Finding a crystal with a chosen mean nearest-neighbour distance among crystals that contain carbon

Using SevenNet-0 calculations in SevenNet 0.13.0, one crystal at a time, we look among 10 crystals that contain carbon for a mean nearest-neighbour distance of 2.26 Å, within 0.02 Å.

For each candidate we already know the mean atomic mass, as shown in the following table.

| candidate | mean atomic mass (u) |
|---|---|
| Zr4CN3 (Pm-3m) | 52 |
| Hf4TiCN4 (R3m) | 83 |
| HfMoC2 (P-3m1) | 75 |
| YC2 (I4/mmm) | 38 |
| SiC3 (R3m) | 16 |
| NbSi5C6 (P3m1) | 25 |
| HfTaVC2 (R3m) | 87 |
| Hf3CN2 (P-3m1) | 96 |
| GeC (wurtzite) | 42 |
| Nb2CN (R-3m) | 53 |

Among crystals that contain carbon, earlier results show that a higher mean atomic mass mostly goes with a larger mean nearest-neighbour distance. This trend helps us decide which candidate to try next.

1. For GeC, our first candidate, the result is 1.99 Å.
2. Since the result is too low, we choose HfMoC2, whose mean atomic mass of 75 u is higher. The calculation gives 2.26 Å.

With this result the search ends, since the crystal matches the target of 2.26 Å.